The question is at which pressure the volume per atom of Lu2Bi2AsCl (P3m1) reaches 27.4 Å³, to within 0.1 Å³. We answer it by calculation with r2SCAN+D3(BJ) in VASP. We should keep in mind that runs can only be made at the following settings: 0, 1, 2, 3 and 4 GPa.

We begin at 4 GPa and obtain 25.7 Å³. The value so far is too low. Since pressure lowers the volume per atom, the next setting should lie on the side this indicates, and so we take 3 GPa, which gives 26.2 Å³.

A straight line through the last two runs reaches the target at about 0.6 GPa. The nearest available setting is 1 GPa, and it gives 27.4 Å³. That meets the tolerance, and we can stop after three runs.

The following table gathers the runs from the preceding steps, kept in their original order.

```
pressure (GPa)	volume per atom (Å³)
4	25.7
3	26.2
1	27.4
```